### Which of the crystals that contain gallium meets a target density?

This study searches 8 crystals that contain gallium for a density of 5.3 g/cm³ within 0.1 g/cm³. Each candidate is evaluated in turn with r2SCAN+D3(BJ) as implemented in VASP 6.6.1.

Known values of the mean atomic mass for all candidates are summarised as follows.

```
candidate   structure  mean atomic mass (u)
Ga2SeS          P-3m1                 62.62
AlGaB2N4           Cm                 21.79
Ga3InS4          P3m1                 56.53
GaInSeS         P-6m2                 73.89
Ga3SbTe6          R3m                109.65
GaInGe2Te6       P312                109.54
GaBPN             R3m                 31.38
Ga2SeS           C2/m                 62.62
```

The choice of candidates is guided by the observation, from earlier results for crystals that contain gallium, that a higher mean atomic mass tends to coincide with a higher density.

1. GaBPN is calculated first and gives 4.5 g/cm³.
2. The result is below the target, so Ga2SeS (P-3m1), with a higher mean atomic mass of 62.62 u, is calculated next and gives 4.5 g/cm³.
3. As this falls short of the target, a crystal with a higher mean atomic mass is chosen next: GaInGe2Te6, with 109.54 u, which gives 5.9 g/cm³.
4. With the value too high, a lower mean atomic mass is sought, and GaInSeS (73.89 u) is selected. It returns 4.8 g/cm³.

On the basis of the results obtained and the rule guiding the search, the sought crystal is expected to have a mean atomic mass between 73.89 u and 109.54 u. None of the remaining untested candidates falls within this interval, and the search therefore ends without a match after four runs. The closest result was obtained for GaInSeS, at 4.8 g/cm³.